Suppose we want a crystal with a band gap of 0.416 eV, give or take 0.070 eV, among 12 crystals that contain phosphorus. We calculate the band gap of the candidates one by one with PBE+D4, using CP2K 2026.2. Before these calculations, the structures had been relaxed with another method, PBE.

Here are the candidates with their mean atomic mass, which is known in advance.

```
candidate    structure  mean atomic mass (u)
CuSi2P3           P3m1                  35.4
Ga4In4As3P5         Cm                  69.9
Ga3As2P           Imm2                  65.0
Ga4Sb4As3P5         Cm                  71.6
BaGaCuP2         I-4m2                  66.5
Al3As2P         C222_1                  43.6
Ga3AsP2           P4mm                  57.7
GaIn2P3           P3m1                  65.4
Al4InAs2P3          Cm                  46.6
Al3AsP2           P3m1                  36.3
Ga2In3Sb4P         R3m                 100.2
Al2GaAs2P         Imm2                  50.8
```

For crystals that contain phosphorus, earlier results show that the mean atomic mass and the band gap mostly move in opposite directions, so that a higher mean atomic mass goes with a smaller band gap. We used this trend to pick the next candidate.

1. The first candidate is Al2GaAs2P, and its band gap comes out as 1.478 eV.
2. That is too high. The next candidate should have a higher mean atomic mass, so we choose Ga4Sb4As3P5, with 71.6 u, and obtain 0.000 eV.
3. From a linear estimate based on the last two results, a mean atomic mass of about 65.7 u should reach the target. The best match left is GaIn2P3, at 65.4 u, which gives 0.387 eV.

With this result the crystal meets the requirement, and the search stops.